Search over 11 crystals of the Cu3Au type that contain platinum. Target density: 17.53 g/cm³ within 0.20 g/cm³. Each candidate is a separate SevenNet-l3i5 calculation in SevenNet 0.13.0.

Candidates and their known mean atomic mass:

```
candidate  mean atomic mass (u)
MnPt3                       160
AgPt3                       173
PdPt3                       173
Ni3Pt                        93
TiPt3                       158
AlPt3                       153
VPt3                        159
Mn3Pt                        90
CuPt3                       162
YPt3                        169
Cu3Pt                        96
```

Earlier results for crystals of the Cu3Au type that contain platinum show a trend. Those with a higher mean atomic mass mostly have a higher density. This guides the choice of the next candidate.

The search starts with TiPt3, which gives 17.04 g/cm³.

That is too low. Next comes a crystal with a higher mean atomic mass: CuPt3, at 162 u. It gives 18.13 g/cm³.

That is too high. Next comes a crystal with a lower mean atomic mass: VPt3, at 159 u. It gives 17.46 g/cm³.

This is the crystal the search was for. The search ends.